Selecting from crystals of space group Cm by volume per atom

Among 10 crystals of space group Cm, a crystal with a volume per atom of 22.764 Å³, within 0.400 Å³, was sought. Candidates were calculated one after another with PET-MAD-S 1.6 in UPET 0.3.1. The table below gives the mean atomic mass of every candidate, which was known beforehand.

```
candidate     mean atomic mass (u)
Al2In4As5N                    75.2
InCd2SbS4Br2                  74.9
GaInP2                        61.6
Si5PbC6                       35.0
Ga5AsP3N                      53.0
Al3GaSb3P                     68.4
BaMgI2F2                      75.6
Ge4Sn4Te7Se                  108.6
Al3Ga2AsP4                    41.9
Zn5Te4Se                      91.6
```

The choice was guided by earlier results for crystals of space group Cm, in which a higher mean atomic mass mostly went with a larger volume per atom. First, Al2In4As5N was calculated, with a result of 23.863 Å³. The value exceeded the target, and Al3GaSb3P, whose mean atomic mass of 68.4 u was lower, was calculated next. It gave 26.899 Å³. The result for Al3GaSb3P moved away from the target, against the rule of thumb, which showed that the mean atomic mass was not all that mattered. The search was continued. As the result lay above the target, GaInP2 was taken next for its lower mean atomic mass of 61.6 u, and it gave 22.826 Å³. With this result the crystal being looked for had been found, after three runs.